## Screening crystals of space group Pm for a given mean nearest-neighbour distance

The mean nearest-neighbour distance of 16 crystals of space group Pm is calculated one candidate after another with PBE in VASP 6.6.1, until one is within 0.02 Å of 2.13 Å.

The following table gives the known mean atomic mass of every candidate.

| candidate | mean atomic mass (u) |
|---|---|
| NiPdPt4Ge3 | 129.26 |
| Al2Ga3InN6 | 38.50 |
| Ti2V2PdSi3 | 48.54 |
| Al2Ga2Sb3As | 79.20 |
| MgScGaSnN4 | 39.22 |
| Mn3Co4WP4 | 59.02 |
| HfCoNi2Si4 | 58.39 |
| Zr3Si3N8 | 33.57 |
| Ti3CoNi2Si2Ge | 49.86 |
| Ca2ZnCdO4 | 40.24 |
| MnCo4W3P4 | 80.51 |
| Nb2Mo2Se5S | 80.46 |
| MgSnO2 | 43.75 |
| Ti3MoSi3Ge | 49.55 |
| Ta4NbWCN5 | 90.22 |
| V3Co4NiSi4 | 46.63 |

For crystals of space group Pm, earlier results indicate that the mean nearest-neighbour distance is mostly larger when the mean atomic mass is higher. This rule guided the next choice. The search begins with Nb2Mo2Se5S, which gives 2.53 Å. The value exceeds the target. Next is MgScGaSnN4, whose mean atomic mass is lower, at 39.22 u. The result is 2.04 Å. From the last two results, a linear estimate gives roughly 46.79 u for the mean atomic mass. The candidate left that comes nearest is V3Co4NiSi4 (46.63 u). It gives 2.32 Å. A straight line through the last two results puts the target at a mean atomic mass of about 41.60 u. Of the crystals left, Ca2ZnCdO4 comes nearest, at 40.24 u, and gives 2.12 Å. This crystal is therefore the one that was looked for.